We have 13 films with (111) faces and want one with a work function of 3.866 eV, within 0.060 eV. The work function is calculated for one candidate at a time, with PBEsol using VASP.

We begin with what is already known. Earlier calculations provide the mean nearest-neighbour distance for every candidate, and these values are collected here.

| candidate | crystal structure | film | mean nearest-neighbour distance (Å) |
|---|---|---|---|
| Ni3Pt(111) | Cu3Au type | 4.2 Å | 2.4761 |
| La3Y3Mg2(111) | – | 12 Å, Y at the surface | 3.3664 |
| Al2Cu(111) | antifluorite | 16.5 Å | 2.4682 |
| GaNi3(111) | Cu3Au type | 6.1 Å | 2.4534 |
| MgZr3(111) | Cu3Au type | 5.1 Å | 2.9291 |
| Ag(111) | fcc | 7.0 Å | 2.8517 |
| LaSn3(111) | Cu3Au type | 13.7 Å | 3.2679 |
| Au(111) | fcc | 21.2 Å | 2.8832 |
| AlAg6Au(111) | – | 9 Å, Al at the surface | 2.8258 |
| Co2CuSi3(111) | – | 12 Å, Cu at the surface | 2.2677 |
| In3Ag(111) | – | 9 Å, Ag at the surface | 2.9226 |
| Fe3Ni2Pt3(111) | – | 8 Å, Pt at the surface | 2.4707 |
| Co3Pt(111) | Cu3Au type | 4.2 Å | 2.4160 |

For films with (111) faces, a larger mean nearest-neighbour distance has mostly gone together with a smaller work function in earlier results. We use this to decide which candidate to try.

Our first choice is In3Ag(111), and its work function turns out to be 4.133 eV.

This is above the target. A larger mean nearest-neighbour distance should help. MgZr3(111) has a mean nearest-neighbour distance of 2.9291 Å, and its result is 4.019 eV.

Too high. LaSn3(111), with a larger mean nearest-neighbour distance of 3.2679 Å, comes next. It yields 3.712 eV.

After three runs, it is worth taking stock. The rule behind the search, together with the values computed so far, places the wanted mean nearest-neighbour distance between 2.9291 Å and 3.2679 Å. None of the candidates left to try has a value in that interval, so the search stops at this point. Of the crystals computed, MgZr3(111) came closest, at 4.019 eV.